# Matching a set density within a group of crystals that contain platinum

The task is to find a crystal among 12 crystals that contain platinum whose density is 12.2 g/cm³. A deviation of 0.4 g/cm³ is allowed. We calculate one candidate after another with r2SCAN+rVV10 in the unnamed plane-wave code. The following table gives the known mean atomic mass of every candidate.

| candidate | mean atomic mass (u) |
|---|---|
| NiPtSiGe (P2_1/m) | 88.6 |
| NiCu7Ag2Pt2 (Pmm2) | 92.5 |
| Be2PtRu (P4/mmm) | 78.5 |
| Ni3Pt (Cu3Au type) | 92.8 |
| PtSnS4 (Imma) | 73.7 |
| ZnPt (CsCl type) | 130.2 |
| MnFe3Co2Pt2 (Pmmm) | 91.3 |
| SrPtS2O (Cmcm) | 72.6 |
| Ni5Pt2IrSi8 (Pm) | 68.8 |
| CoNiPtSi3 (R3m) | 66.2 |
| PtWS4 (P2/m) | 84.5 |
| TaPt5 (C2/m) | 192.7 |

Earlier results for crystals that contain platinum show a trend. Those with a higher mean atomic mass mostly have a higher density. We use this to choose the next candidate. SrPtS2O is calculated first. Its density is 6.2 g/cm³. We are below the target. Next is ZnPt, with a higher mean atomic mass of 130.2 u. Its result is 15.5 g/cm³. Too high. We move to a lower mean atomic mass and choose NiCu7Ag2Pt2 (92.5 u). The result is 11.9 g/cm³. The value agrees with 12.2 g/cm³ within the tolerance. So this crystal is the one we wanted.